# Pressure as a control on the minimum direct gap of ZnGa4HgS8 (C2)

We want the minimum direct gap of ZnGa4HgS8 (C2) at 1.843 eV, within 0.010 eV. Calculations with revPBE in GPAW 26.7.0 tell us which pressure achieves this. The structures come from an earlier relaxation with PBE. Here the calculation accepts only a few settings, namely 0, 1.5, 3 and 6 GPa.

A first calculation at 0 GPa gives 1.725 eV.

Our first choice is the setting at one end of the range, and the result is too low. Only one side is left to search. We continue with 3 GPa, which gives 1.877 eV.

The results at 0 GPa and 3 GPa enclose the target. A run at 1.5 GPa, between them, gives 1.810 eV.

The target, 1.843 eV, lies between the results for 1.5 GPa and 3 GPa, but neither is within the tolerance. The closest is 1.5 GPa, with 1.810 eV. A straight line between the two results reaches the target at about 2.2 GPa.